The aim here is to find the biaxial strain in the (100) plane at which the volume per atom of SiGe3O8 (P2/m) reaches 8.95 Å³, within 0.01 Å³. The calculations use r2SCAN in VASP. Only the settings -1, 0, +1 and +2 % were available for the calculations.

Starting with +2 %, we get 9.13 Å³.

The value so far is too high. Since stretching a crystal usually gives it more volume, the next setting should lie on the side that corrects this, so we try 0 %, which gives 8.95 Å³.

That is close enough to the target of 8.95 Å³, and the search stops after two runs.